At what biaxial strain in the (100) plane does the mean nearest-neighbour distance of WMoO6 (Pmma) come to 1.826 Å? A result within 0.001 Å is accepted, and each run is made with PBE in VASP 6.6.1. Only a limited set of settings is available for the calculations, namely -2, -1, 0, +1 and +2 %.

At -1 %, the calculation yields 1.819 Å.

It is known that stretching a crystal usually moves its atoms apart. With the current value too low, the setting is therefore moved to +1 %, and 1.826 Å is obtained.

This is within the tolerance, and the search is ended.